The task is to find the strain along [111] under uniaxial stress at which CdTe (zinc blende) has a volume per atom of 34.96 Å³. A deviation of 0.01 Å³ is allowed. Each run is a calculation with MACE-MPA-0+D3(BJ), done in MACE. The runs can be done at -1, -0.5, 0, +0.5 and +1 %. No other settings are possible.

We start at -0.5 %. The result is 35.03 Å³.
We have a value that is too high. It is known that stretching a crystal usually gives it more volume. This points to -1 % as the next setting. That run gives 34.96 Å³.
That is within the tolerance, and no further run is needed.